Using PBEsol in VASP, we look for the share of B replaced by In that brings the Young's modulus of BN (zinc blende) to 261.83 GPa, within 20.00 GPa. Only the settings 0, 25, 50, 75 and 100 % are available for runs.

We start at 25 %, which gives 383.47 GPa.

That is too high, and a single run does not show which way to go, so a second run is made at 75 %. It gives 207.39 GPa.

From a straight line through the last two runs, the target should lie near 60 %. A run at 50 %, the nearest setting on offer, gives 291.61 GPa.

The search ends without a match. 50 % and 75 % are adjacent settings whose results bracket 261.83 GPa, yet both fall outside the tolerance. 50 % comes closest, giving 291.61 GPa. Interpolating linearly between them puts the target at roughly 59 %.